Here, 10 crystals that contain aluminium are candidates, and the task is to find one whose volume per atom is 17.1 Å³, within 0.4 Å³. Volume per atom is calculated for each in turn with PW91 in VASP 6.6.1.

The mean atomic mass of each candidate is already known and is listed below.

| candidate | mean atomic mass (u) |
|---|---|
| Nb6AlIn (Pm-3) | 87 |
| TiAl (P-3m1) | 37 |
| AlInAsP (Pmm2) | 62 |
| ZrAl8Co4 (I4/mmm) | 42 |
| NaAlAg3 (P6/mmm) | 75 |
| AlGa3SbAs2P (Pm) | 67 |
| Al2Rh (P4/mmm) | 52 |
| LaAlO3 (P3m1) | 43 |
| YAlAsP (Pmm2) | 55 |
| ScAlN2 (P-4m2) | 25 |

For crystals that contain aluminium, earlier results indicate that the volume per atom is mostly larger where the mean atomic mass is higher, which informs the choice of candidate.

The search begins with LaAlO3, which gives 13.7 Å³. Too low. Next comes YAlAsP, whose mean atomic mass is higher at 55 u, and it gives 27.1 Å³. Since the result is too high, Al2Rh is chosen for its lower mean atomic mass (52 u). It gives 17.0 Å³. The search is complete, since this crystal's result is within the tolerance.